Find, among 8 films with (110) faces, one with an ionisation energy of 5.01 eV within 0.09 eV. Each candidate is calculated in turn with PBEsol in GPAW 26.7.0 with local orbitals. All crystal structures had first been relaxed with r2SCAN.

From earlier calculations, the candidates have the following values of band gap.

```
candidate      crystal structure              film  band gap (eV)
Ta2O5(110)                  C2/c             9.1 Å           2.89
SiGe(110)            zinc blende  15.7 Å, H-capped           0.87
SnPbTe2(110)              P4/mmm            12.7 Å           0.75
MgGeP2(110)                I-42d             6.1 Å           0.53
SiO2(110)                 C222_1            13.1 Å           2.17
Ba2YNbO6(110)              Fm-3m             6.0 Å           2.32
BAs(110)             zinc blende            11.8 Å           0.18
CdGeP2(110)                I-42d             4.0 Å           1.19
```

Earlier results for films with (110) faces show band gap and ionisation energy mostly rising together: a larger band gap, a higher ionisation energy. The next candidate is chosen accordingly. The search begins with CdGeP2(110), giving 5.56 eV. Since the value is too high, MgGeP2(110) follows, its band gap being smaller at 0.53 eV. It yields 5.27 eV. To bring the value down, we choose a smaller band gap. BAs(110) has 0.18 eV and gives 5.04 eV. The search ends here: this crystal is the one sought, after three runs.